This section searches for the share of Zn replaced by Cd at which ZnO (wurtzite) has a band gap of 1.640 eV, within 0.090 eV. The runs use HSE06 in the unnamed code. At present, the runs are limited to 0, 33.3, 66.7, 83.3 and 100 %.

A first calculation at 100 % yields 1.108 eV.

With the first run at an extreme setting and a result below the target, there is no room to go further out. The search continues with 83.3 % and obtains 1.237 eV.

Following a straight line through the last two points, the target should be reached near 31 %. At 33.3 %, the closest available setting, the result is 1.874 eV.

A linear estimate from the previous two runs gives about 52 %. Next comes 66.7 %, the nearest available setting, with 1.423 eV.

Although the target of 1.640 eV lies between the results for 33.3 % and 66.7 %, no available setting reaches it within the tolerance. These two settings are neighbours. The closest result belongs to 66.7 %, at 1.423 eV, and interpolating linearly gives about 51 % for the target.